**Finding a crystal with a chosen minimum direct gap among crystals that contain molybdenum**

Out of 12 crystals that contain molybdenum, the goal is one with a minimum direct gap of 2.614 eV, within 0.090 eV. Candidates are calculated one after another with r2SCAN+rVV10 in VASP 6.6.1. Before these calculations, the structures had been relaxed with a different method, rev-vdW-DF2.

The table below gives the known mean atomic mass of each candidate.

| candidate | mean atomic mass (u) |
|---|---|
| W2Mo2Te3Se5 (P3m1) | 111 |
| MoO3 (P2_1/m) | 36 |
| MoO3 (Pnma) | 36 |
| WMoSe4 (P-3m1) | 99 |
| WMoSe4 (Cc) | 99 |
| WMo3Te6Se2 (Cm) | 116 |
| WMoO6 (Pmc2_1) | 47 |
| Mo2Te3S (P3m1) | 101 |
| W3MoSe8 (P-6m2) | 107 |
| MoSeS (P6_3mc) | 69 |
| WMo2S6 (P3m1) | 63 |
| WMoS4 (P-6m2) | 68 |

Earlier results for crystals that contain molybdenum show that those with a higher mean atomic mass mostly have a smaller minimum direct gap. That is a useful guide when choosing the next candidate.

1. First up is WMoS4, with a minimum direct gap of 1.624 eV.
2. Too low. A lower mean atomic mass should help, so MoO3 (Pnma) is next, with a mean atomic mass of 36 u, and it gives 2.971 eV.
3. A straight line through the last two results puts the target at a mean atomic mass of about 44 u. Of the remaining candidates, WMoO6 comes nearest (47 u), and it gives 2.613 eV.

So this crystal is the one, found after three runs.